Which of these 8 films with (110) faces has an ionisation energy of 5.42 eV, within 0.10 eV? To answer that, the candidates were calculated one at a time with optB88-vdW in SIESTA 5.4.2. Before these calculations, the structures were relaxed with PBEsol, which is a different method from the one used for the values here. We already have the band gap of each candidate from previous calculations. They are:

```
candidate        crystal structure                   film  band gap (eV)
TaGaO4(110)               I4_1/amd                  9.1 Å          3.358
SiO2(110)                        –  9 Å, O at the surface          3.562
Ca2Ti2MnO8(110)               C2/m                 15.6 Å          1.738
ZnSnSb2(110)                 I-42d                  4.4 Å          0.528
MgCdTe2(110)                 I-42d                  4.6 Å          2.611
Sc3Al2N5(110)               I4/mmm                  8.7 Å          0.943
InN(110)               zinc blende                  7.1 Å          0.680
Ta2O5(110)                    Cmmm                 11.1 Å          2.280
```

A helpful pattern from earlier work on films with (110) faces is that those with a larger band gap mostly have a higher ionisation energy. We can use that to decide which candidate to try.

1. The first candidate is SiO2(110), and its ionisation energy comes out at 7.96 eV.
2. Too high, so the next choice is a crystal whose band gap is smaller. That is Ca2Ti2MnO8(110), at 1.738 eV, and it comes out at 5.46 eV.

That is close enough to 5.42 eV, so the search stops with this crystal.